## Finding the pressure that gives Na3Sb (P6_3/mmc) a chosen lattice parameter c

This section looks for the pressure at which the lattice parameter c of Na3Sb (P6_3/mmc) comes to 8.88 Å (to within 0.04 Å). The calculations use PBE+D3(BJ) in SIESTA 5.4.2. The choice of settings is limited to 0, 2, 4, 6 and 8 GPa, and no further values can be calculated.

The first run, at 0 GPa, gives 9.32 Å. As things stand the result is too high. We know that pressure usually shortens the lattice parameters, and this points towards 4 GPa. That setting gives 8.87 Å. The value lies inside the tolerance, so the search finishes with two runs. Between the runs, the value should equal 8.88 Å exactly at about 3.91 GPa, by interpolation.